Which of 13 point defects in crystals that contain tellurium has a defect formation energy of 2.7 eV within 0.1 eV? Defect formation energy is calculated one candidate at a time with PBEsol in VASP 6.6.1. Known maximum shifts of a host atom of the candidates, taken from earlier calculations, are listed below.

| candidate | crystal structure | defect | max. shift of a host atom (Å) |
|---|---|---|---|
| ZnTe | zinc blende | Te vacancy, cell of 31 atoms | 0.89 |
| BiSb3Te6 | – | Sb vacancy (site 3 of 3), sheet, cell of 19 atoms | 1.91 |
| InAgTeS | R3m | In vacancy, cell of 27 atoms | 0.32 |
| CdPbTe2 | R-3m | Pb-on-Te antisite, cell of 28 atoms | 0.15 |
| Cd3TeSeS | P3m1 | S vacancy, cell of 23 atoms | 0.97 |
| PtBiTe | P2_13 | Te-on-Pt antisite, cell of 24 atoms | 0.27 |
| LaAsTe | Pnma | As vacancy, cell of 23 atoms | 0.11 |
| GeBiSbTe4 | – | Bi-on-Te antisite (next to 3 Bi), sheet, cell of 28 atoms | 0.11 |
| Cd3TeSe2 | P3m1 | Cd vacancy (site 4 of 6), cell of 35 atoms | 0.41 |
| PdPtTeS | Pmm2 | Pd-on-Pt antisite, cell of 32 atoms | 0.03 |
| MgTe | wurtzite | H interstitial, cell of 37 atoms | 0.15 |
| Sc2Ni2SnTe | R3m | Sn-on-Te antisite, cell of 24 atoms | 0.05 |
| PtTe2 | CdI2 type | Pt vacancy, cell of 26 atoms | 0.12 |

The search is guided by earlier results for point defects in crystals that contain tellurium: where the maximum shift of a host atom is larger, the defect formation energy is mostly higher as well. First candidate: the Te vacancy in ZnTe, 3.1 eV. Above the target, so a smaller maximum shift of a host atom is tried next. The In vacancy in InAgTeS, at 0.32 Å, gives 1.2 eV. Since the result falls short, the next pick has a larger maximum shift of a host atom: the Cd vacancy in Cd3TeSe2 at 0.41 Å, yielding 2.7 eV. Match found after three runs: this crystal meets 2.7 eV within tolerance.